We are looking for a crystal with a minimum direct gap of 3.408 eV, give or take 0.100 eV, among 14 crystals of four elements. Each candidate is calculated in turn with LDA, using VASP. From earlier work, the mean nearest-neighbour distance of each candidate is as follows.

| candidate | structure | mean nearest-neighbour distance (Å) |
|---|---|---|
| Cs2Nb2I3Br3 | Amm2 | 2.8676 |
| MgZrInIr | F-43m | 2.8192 |
| AlTlAsP | Pmm2 | 2.4495 |
| Ba2TiSi2O8 | P4bm | 1.7849 |
| LiLaNb2O7 | I-4m2 | 1.9911 |
| Mo2TeSe2S | P3m1 | 2.5021 |
| MgCdPF | P-6m2 | 2.3609 |
| Zn4CdSnO6 | R3 | 1.9914 |
| Sc2GeTe2Se2 | Imm2 | 2.6750 |
| LaScNb2O8 | C2 | 1.9495 |
| YScInN3 | Cmmm | 2.2707 |
| ZnCu2SiTe4 | I-42m | 2.5252 |
| Y2Sc4InN7 | Cm | 2.2336 |
| Sc2TiZnO6 | R3 | 1.9463 |

Previous results suggest that, for crystals of four elements, the minimum direct gap is mostly smaller where the mean nearest-neighbour distance is larger. Candidates are picked with this in mind. We begin with AlTlAsP. Its minimum direct gap is calculated as 0.154 eV. The value falls short, so we pick Ba2TiSi2O8, with a smaller mean nearest-neighbour distance of 1.7849 Å. Result: 4.058 eV. By a linear estimate the target sits at a mean nearest-neighbour distance of about 1.8956 Å, so the next candidate is Sc2TiZnO6, with 1.9463 Å, the nearest of those left. Result: 3.409 eV. That is the one. Three runs in all.